## Volume per atom screening across crystals of space group R-3 that contain fluorine

Target: volume per atom equal to 19.80 Å³ within 0.40 Å³, among 9 crystals of space group R-3 that contain fluorine. Method PBE, code VASP 6.6.1, one candidate per run.

Known beforehand for each candidate is its mean atomic mass:

```
candidate  mean atomic mass (u)
CsBiF6                       57
LiNbF6                       27
Li3CuF6                      20
KAsF6                        29
CsSbF6                       46
CuSnF6                       37
CsAsF6                       40
BaTiF6                       37
Li3FeF6                      19
```

In crystals of space group R-3 that contain fluorine, the mean atomic mass and volume per atom have mostly moved together in earlier results: a higher mean atomic mass, a larger volume per atom. That is used to pick the next candidate.

Starting with CsAsF6, the volume per atom comes out as 18.71 Å³.

Too low. Moving to a higher mean atomic mass, I ran CsSbF6 (mean atomic mass 46 u) and got 20.06 Å³.

This crystal meets the target within the tolerance. Total: two runs.